We have 9 crystals that contain aluminium to choose from. We want one with a minimum direct gap of 3.0 eV, give or take 0.1 eV. Each candidate is calculated in turn with PBEsol in VASP.

Earlier calculations give the formation energy of each candidate. Here they are.

```
candidate            formation energy (eV/atom)
Sr2NbAlO6 (I4/m)                         −3.147
Al2GaAsN4 (Pm)                           −0.608
Al2Cu2Te3S (C2)                          −0.401
Sc6AlGaN8 (P3m1)                         −1.634
Al3CuAs2Te2 (P-4m2)                      −0.350
Sc5AlInN7 (Cm)                           −1.603
AlIn2AsP2 (Imm2)                         −0.304
ScAl4Ga3N8 (Pm)                          −1.175
Ga3AlN4 (Cm)                             −0.846
```

Earlier results for crystals that contain aluminium show that those with a higher formation energy mostly have a smaller minimum direct gap. We use this to guide the choice. First up is Sc6AlGaN8, with a minimum direct gap of 1.1 eV. Too low. The next candidate should have a lower formation energy. We choose Sr2NbAlO6, whose formation energy is −3.147 eV/atom, and get 3.0 eV. The calculation for Sr2NbAlO6 gives 3.0 eV, which meets the target. The search took two runs.